A search among crystals that contain aluminium for a chosen bulk modulus

Which of 12 crystals that contain aluminium has a bulk modulus of 51.15 GPa, within 6.00 GPa? The bulk modulus is calculated for one candidate at a time, with PET-OMAD-S in UPET 0.3.1. Below is the formation energy of each candidate, taken from earlier calculations.

```
candidate	formation energy (eV/atom)
Al4GaIn5Sb8As2 (C2)	-0.1162
YAl6GaN8 (Pm)	-1.3016
Al2Ga2SbAs3 (Pmm2)	-0.2888
Zn2Al5Cu3 (Cm)	-0.0803
Al2CuRu3 (P-3m1)	-0.2389
ScAl2InN4 (P2/m)	-1.0692
LiAl2Ir (Heusler)	-0.7010
Hf3AlN (Cmcm)	-1.0407
Al3Cu (C2/m)	-0.0406
Al4BiSb2As (I-42m)	-0.1173
Al2GaSbAs2 (I-4m2)	-0.2628
Al2In4Sb2AsP3 (Cm)	-0.2095
```

For crystals that contain aluminium, earlier results help. When the formation energy is higher, the bulk modulus is mostly lower. The choice follows this trend. Candidate one is Al2GaSbAs2. Its calculated bulk modulus is 59.10 GPa. Too high. We move to a higher formation energy and pick Al2In4Sb2AsP3 (-0.2095 eV/atom). The result is 58.38 GPa. That is too high. So a crystal with a higher formation energy comes next: Al4BiSb2As, whose formation energy is -0.1173 eV/atom. It gives 50.65 GPa. That is close enough to 51.15 GPa. The search ends after three runs.